This search looks for the pressure at which GaAlN2 (P4/mmm) reaches a mean nearest-neighbour distance of 2.057 Å, within 0.002 Å. I ran the calculations with PBEsol in VASP 6.6.1. In this setup, runs are possible only at 0, 5, 10 and 20 GPa.

Starting point: 0 GPa, result 2.070 Å. The last value was too high. Because pressure usually brings the atoms closer together, I chose 5 GPa for the next run, and it gave 2.057 Å. The result lies within the tolerance of the target, so no further runs are needed.